Calculations with r2SCAN in the unnamed plane-wave code were used to determine the share of Sr replaced by Ca at which BaSr3Sb2O (I4mm) attains a mean nearest-neighbour distance of 2.8778 Å, within 0.0200 Å. Within this study, runs can be made at 0, 33.3, 66.7 and 100 % and at no other setting.

Starting from 0 %, we obtain 2.9211 Å. 66.7 % was tried next, because the first run, made at the end of the range of settings, gave a value that was too high and left candidates on one side only. It gave 2.8001 Å. At 33.3 %, the setting closest to the linear estimate of 24 %, the result is 2.8250 Å. The search ended without a match. Although the target of 2.8778 Å falls between the results for 0 % and 33.3 %, which are adjacent settings, both lie outside the tolerance. Of the two, 0 % comes closest (2.9211 Å). A straight line between them reaches the target at roughly 15 %.